Finding the biaxial strain in the (001) plane at which CdCu2SnS4 (I-42m) reaches a chosen strain normal to the plane

Using CP2K 2026.2 with PBE+D3, several runs were made to find the biaxial strain in the (001) plane at which CdCu2SnS4 (I-42m) has a strain normal to the plane of 1.69 %, allowing a difference of 0.30 %. Calculations can only be carried out at the following settings: -2.4, -1.2, +1.2 and +2.4 %.

A first run is made at -2.4 %, and it gives 3.19 %. Because a crystal that is stretched in a plane usually gets thinner across it, and the value at this point is too high, it makes sense to move to -1.2 %. This run gave 1.58 %.

With this value inside the tolerance, the search is finished. Interpolation between the runs gives about -1.28 % as the setting for exactly 1.69 %.